# Finding the biaxial strain in the (0001) plane that sets the mean nearest-neighbour distance of GaInSbP (P3m1)

For GaInSbP (P3m1), the biaxial strain in the (0001) plane is changed until the mean nearest-neighbour distance is 2.453 Å, within 0.003 Å. All runs are done with MACE-MPA-0+D3(BJ) in MACE 0.3.16. Only the values -2.4, -1.2, 0, +1.2 and +2.4 % can be sampled in the calculations.

At +2.4 %, the first run gives 2.505 Å. The value so far is too high. We know that stretching a crystal usually moves its atoms apart. The next run therefore used +1.2 %. It gave 2.492 Å. A straight line through the last two runs reaches the target at about -2.4 %. The nearest available setting is -2.4 %, which gives 2.453 Å. The result is within the tolerance, so the search stops. In total we made three runs.